**Selection among crystals that contain magnesium by Young's modulus**

Which of 9 crystals that contain magnesium has a Young's modulus of 93 GPa within 2 GPa? Candidates are calculated one at a time with PBEsol in VASP.

Known formation energies of the candidates, from earlier calculations, are as follows.

```
candidate,structure,formation energy (eV/atom)
BaMgAg2P2O8,P-3m1,-2.1740
Mg2AlCuSe4,I-42m,-0.8945
MgZnTe2,P3m1,-0.5858
MgSiO3,Cm,-2.5944
MgScAg2,Heusler,-0.3015
Ca3MgGe2,Pn-3m,-0.4971
LuYMgOs,F-43m,-0.1605
KMg2Ga,F-43m,0.1777
MgPb2Se3,P-3m1,-0.7455
```

Guide for crystals that contain magnesium: a higher formation energy mostly means a lower Young's modulus, according to earlier results.

First run: Ca3MgGe2, giving 50 GPa.

The last value is too low. Moving to a lower formation energy, the next candidate is BaMgAg2P2O8, with -2.1740 eV/atom. It gives 94 GPa.

This crystal satisfies the requirement, so no further candidates are checked. Total: two runs.